At which strain along [010] under uniaxial stress does the volume per atom of ZrTiSe4 (P2/m) reach 23.399 Å³, within 0.020 Å³? We answer this with r2SCAN+D3(BJ) calculations in VASP. The accessible settings are restricted to -3, -2, -1 and 0 %.

The run at 0 % returns 23.667 Å³. The current value is too high, and stretching a crystal usually gives it more volume. The search therefore moves to -1 %, with 23.528 Å³. The last two results, joined by a straight line, meet the target near -1.9 %. At -2 %, the closest available setting, the value is 23.385 Å³. After three runs, the result at -2 %, 23.385 Å³, matches the target.